# Strain along [11-20] under uniaxial stress needed for a target minimum direct gap in Se (P3_221)

At which strain along [11-20] under uniaxial stress does Se (P3_221) have a minimum direct gap of 0.466 eV, within 0.004 eV? To be answered by PBE+D3(BJ) calculations in VASP. Runs are available only at -0.8, 0, +0.8 and +1.6 %.

Start at 0 %. Result: 0.504 eV.

Value too high. Probe at −0.8 % to find the direction: 0.466 eV. This is within the tolerance around the target of 0.466 eV, so the search ends here after two runs.